**TaCrP8 (C2): locating the biaxial strain in the (001) plane that yields a chosen mean nearest-neighbour distance**

Using PBEsol in SIESTA, runs on TaCrP8 (C2) are made at several values of biaxial strain in the (001) plane until the mean nearest-neighbour distance comes to 2.215 Å, within 0.003 Å. The accessible settings are limited to -2, -1, 0, +1 and +2 %, and the answer is therefore confined to these values.

The series began at 0 %, with a result of 2.244 Å. Since the value so far is too high and stretching a crystal usually moves its atoms apart, the search continued with -2 %. This run gave 2.214 Å. This result falls within the accepted tolerance around the target of 2.215 Å. No further setting was tested.